**Biaxial strain in the (0001) plane as a control on the volume per atom of TaNbCN (P6_3mc)**

At which biaxial strain in the (0001) plane does the volume per atom of TaNbCN (P6_3mc) come to 11.467 Å³, within 0.020 Å³? Calculations with PET-OMat-S in UPET are used to answer this. Runs are possible at -1.6, -0.8, 0, +0.8 and +1.6 % only, so the answer has to be one of these settings.

At 0 %, the first run yields 11.361 Å³. It is known that stretching a crystal usually gives it more volume. With the current value too low, this points to +0.8 %, and the result there is 11.475 Å³. With this value inside the tolerance, the search stops after two runs.